# Target maximum zone-centre phonon frequency without LO shift for AlGaInP3 (Imm2): search over biaxial strain in the (001) plane

The question for AlGaInP3 (Imm2) is which biaxial strain in the (001) plane gives a maximum zone-centre phonon frequency without LO shift of 418 cm⁻¹ within 1 cm⁻¹. Runs with PBEsol in VASP 6.6.1 settle it. Calculations can be done at 0, +1, +2 and +3 % only, which sets the resolution of the answer.

The search begins at +2 %, which gives 410 cm⁻¹. This is too low, and one run does not show which way to go. A second run at 0 % gives 426 cm⁻¹. Drawing a straight line through the last two points gives about +1.0 %. The nearest setting we can use, +1 %, yields 418 cm⁻¹. This is within the tolerance, so the search stops here.